A search over biaxial strain in the (0001) plane for a chosen minimum direct gap of WSe2 (P6_3/mmc)

This search concerned the biaxial strain in the (0001) plane needed for WSe2 (P6_3/mmc) to reach a minimum direct gap of 1.487 eV, within 0.030 eV. The minimum direct gap was calculated with r2SCAN+rVV10, using VASP. Runs were possible at -2, -1, 0, +1 and +2 % and at no intermediate or further settings.

The first run, at 0 %, gave 1.610 eV.

The value was too high. Since one run alone did not show which way to go, a second run followed at +1 %, giving 1.490 eV. Since this fell within the tolerance, the search stopped after two runs.